## Tuning the transverse strain of YCo5 (P6/mmm) through the strain along [11-20] under uniaxial stress

At which strain along [11-20] under uniaxial stress does the transverse strain of YCo5 (P6/mmm) reach -0.633 %, to within 0.070 %? Calculations with PBEsol in VASP answer the question. The available runs cover -2, -1, +1 and +2 % and nothing in between.

The search opens at -2 %, where the result is 0.707 %. So far the result is too high, and a crystal that is stretched in one direction usually shrinks across it. That points the search toward -1 %, where the value becomes 0.341 %. Treating the change between the last two runs as linear, we expect the target near +1.7 %. The run at +2 %, the nearest available, gives -0.630 %. This result falls inside the tolerance, and the search stops here.